The aim is a band gap of 2.658 eV for SnSe2 (I-42d), within 0.007 eV. The strain along [110] under uniaxial stress required is searched for with GLLB-SC in GPAW. Relaxation of the structures had been carried out beforehand with HSE06. Calculations are available for -4.5, -3, -1.5 and 0 % only.

The first calculation, at -3 %, results in 2.612 eV. The value is too low. Since one run does not show which way to go, a second run is made at -4.5 %, giving 2.563 eV. A straight line through the last two runs reaches the target at about -1.6 %. The nearest available setting, -1.5 %, gives 2.655 eV. With this, the tolerance is satisfied. In total, three runs were made.

The runs are summarised in the following table, in the order in which they were carried out.

```
strain (%)  band gap (eV)
-3                  2.612
-4.5                2.563
-1.5                2.655
```